Target: mean nearest-neighbour distance of GaAs (zinc blende) equal to 2.2202 Å within 0.0200 Å, varying share of Ga replaced by B. Method PBE+D4, code VASP. The setting can only take the values 0, 25, 50, 75 and 100 %.

A first run at 25 % yields 2.2559 Å.

That is too high, and one run does not show which direction helps, so I ran 0 % as well: 2.4536 Å.

Wrong direction. Going to the other side, at 50 %, gives 2.2086 Å.

That is close enough to 2.2202 Å to be within the tolerance, so no further runs are needed.

If exactly 2.2202 Å is wanted, interpolating the runs gives roughly 43.9 %.